Screening crystals that contain tin for a target effective hole mass

Which of these 13 crystals that contain tin comes to an effective hole mass of 0.86 mₑ within 0.03 mₑ? Candidates are taken one at a time, with rev-vdW-DF2 calculations in VASP 6.6.1.

The band gap of each candidate is known from earlier calculations:

```
candidate           band gap (eV)
Pt3SnS8 (C2/m)               0.70
ZnSnO2 (Imma)                1.45
CdSnS2 (R3m)                 0.82
CdSnO2 (Cmc2_1)              0.30
V2Sn3O8 (C2)                 1.95
Ge2Sn6Te2Se5S (Pm)           0.62
Zn4SnTeSe4 (R3m)             0.50
Ge6Sn2SeS7 (Cm)              0.92
Sn8TeO7 (Cm)                 1.00
CaSnI2F2 (P4mm)              2.05
GeSnS2 (P1)                  0.92
GeSnTeS (R3m)                0.36
PtSnS4 (P2/m)                0.78
```

As a guide: in earlier results for crystals that contain tin, a larger band gap usually came with a larger effective hole mass. The calculation for GeSnTeS, the first candidate, gives 0.15 mₑ. Since that is too low, ZnSnO2 is run next for its larger band gap (1.45 eV). It gives 1.10 mₑ. A straight line through the last two results puts the target at a band gap of about 1.17 eV. Of those left, Sn8TeO7 (1.00 eV) is nearest, and it gives 0.87 mₑ. This crystal meets the target of 0.86 mₑ, so no further candidates need checking.